**Screening manganese-doped crystals that contain nitrogen for a target change in volume per atom**

The aim is to find which of 11 manganese-doped crystals that contain nitrogen has a change in volume per atom of 3.48 %, to within 0.09 %. The change in volume per atom is calculated for one candidate at a time with r2SCAN in VASP.

The distance to the site's neighbours of each candidate, known from earlier calculations, is listed below.

| candidate | crystal structure | defect | mean distance to neighbours (Å) |
|---|---|---|---|
| HfN | rock salt | Mn-doped, cell of 32 atoms | 2.2700 |
| MoN | P6_3mc | Mn-doped, cell of 32 atoms | 2.1278 |
| Ge3N4 | Fd-3m | Mn-doped, cell of 28 atoms | 1.9870 |
| GaBPN | Pmn2_1 | Mn-doped, cell of 32 atoms | 1.9104 |
| Ga5In3N8 | P3m1 | Mn-doped, cell of 48 atoms | 2.0048 |
| GaN | zinc blende | Mn-doped, cell of 32 atoms | 1.9828 |
| YGa2N3 | P3m1 | Mn-doped, cell of 24 atoms | 2.0213 |
| CuCSN | R3m | Mn-doped, cell of 32 atoms | 1.9210 |
| GaAlN2 | P3m1 | Mn-doped, cell of 48 atoms | 1.9717 |
| Sc5InN6 | Cmmm | Mn-doped, cell of 24 atoms | 2.2160 |
| TiCrN2 | P4/mmm | Mn-doped, cell of 32 atoms | 2.1466 |

In earlier results for manganese-doped crystals that contain nitrogen, those with a larger distance to the site's neighbours have mostly had a smaller change in volume per atom. This trend, which holds for manganese-doped crystals that contain nitrogen, is used to guide the choice. Starting with Mn-doped Sc5InN6, the result is -1.35 %. The value is below the target. The next candidate has a smaller distance to the site's neighbours: Mn-doped GaBPN, at 1.9104 Å, which gives 3.53 %. The search is complete after two runs, as this is the crystal sought.